The target was a lattice parameter a of 5.35 Å, within 0.05 Å. The candidates were 11 crystals of space group P6/mmm that contain silicon. I calculated one at a time, with MACE-MPA-0 in MACE.

Each candidate's mean atomic mass was already available:

| candidate | mean atomic mass (u) |
|---|---|
| NbCo6Si6 | 47 |
| BaHfIr6Si4 | 132 |
| ZrNi6Si6 | 47 |
| BaZrIr6Si4 | 125 |
| YRu3Si2 | 75 |
| WSi2 | 80 |
| FeSi | 42 |
| BaTiIr6Si4 | 121 |
| ZrRu6Si6 | 67 |
| CaZrRh6Si4 | 72 |
| YSi2 | 48 |

The choice follows a trend seen for crystals of space group P6/mmm that contain silicon: where the mean atomic mass is higher, the lattice parameter a is mostly larger too.

I started with CaZrRh6Si4, which gave 5.55 Å.

Too high. Next was YSi2, with a lower mean atomic mass of 48 u. The result was 4.09 Å.

The last two results, on a straight line, call for a mean atomic mass near 69 u. Among the remaining crystals, ZrRu6Si6 is closest with 67 u. Its result was 5.34 Å.

ZrRu6Si6 hits the target at 5.34 Å, after three runs.